We want to find the biaxial strain in the (001) plane at which Na2Zn2SiSe (P4mm) has a volume per atom of 19.90 Å³, to within 0.08 Å³, using PBEsol calculations in GPAW 26.7.0. Calculations are available only at the following settings: -3, -1.5, 0, +1.5 and +3 %.

A first calculation at 0 % yields 20.35 Å³. With the result too high, we can rely on a simple physical fact: stretching a crystal usually gives it more volume. The setting that this suggests next is -1.5 %, and it gives 19.93 Å³. That is close enough to the target of 19.90 Å³, and the search stops.